Among 9 crystals of four elements, which one has a formation energy of -2.93 eV/atom to within 0.10 eV/atom? I find out by calculating candidates one by one with MACE-MPA-0, in MACE. The following table collects the mean nearest-neighbour distances of the candidates, taken from earlier calculations.

| candidate | mean nearest-neighbour distance (Å) |
|---|---|
| Al2Ga3InP6 (Cm) | 2.39 |
| Fe3CoNiPt3 (P2/m) | 2.62 |
| Ba3HfTi2O9 (P4/mmm) | 2.19 |
| MgZn2CdS4 (P3m1) | 2.41 |
| AlIn2Fe3Co6 (Immm) | 2.48 |
| Sr2ZrPbO6 (Amm2) | 2.19 |
| Sr2HfSnO6 (Fm-3m) | 2.23 |
| Cs2AuPI6 (P4/mmm) | 3.09 |
| Ca2ScTaO6 (Fm-3m) | 2.16 |

For crystals of four elements, earlier results show that a higher formation energy mostly comes with a larger mean nearest-neighbour distance. This guides my choice among the candidates.

Fe3CoNiPt3 comes first and gives -0.15 eV/atom.

Too high. I therefore pick Ca2ScTaO6, whose mean nearest-neighbour distance is smaller at 2.16 Å, and obtain -3.24 eV/atom.

The result stays under the target, so the next candidate should have a larger mean nearest-neighbour distance. For Sr2HfSnO6, with 2.23 Å, I get -2.95 eV/atom.

This is the crystal I was looking for.